## Which share of Na replaced by K gives Na3SbS4 (I-43m) the wanted density

This entry records a search over share of Na replaced by K for Na3SbS4 (I-43m). The target is a density of 2.740 g/cm³, within 0.010 g/cm³, and each run is a PBE+D4 calculation in CP2K. The available runs cover 0, 33.3, 66.7 and 100 % and nothing in between.

The run at 100 % comes out at 2.658 g/cm³.

My first run used a setting at one end of the available range, and the value came out too low. That left only the settings on one side. I ran 33.3 % next, and it gave 2.803 g/cm³.

From a straight line through the last two runs I expect the target near 62 %, so I go to 66.7 %, the closest available. The result is 2.744 g/cm³.

This lies close enough to the target of 2.740 g/cm³, and I stopped after three runs.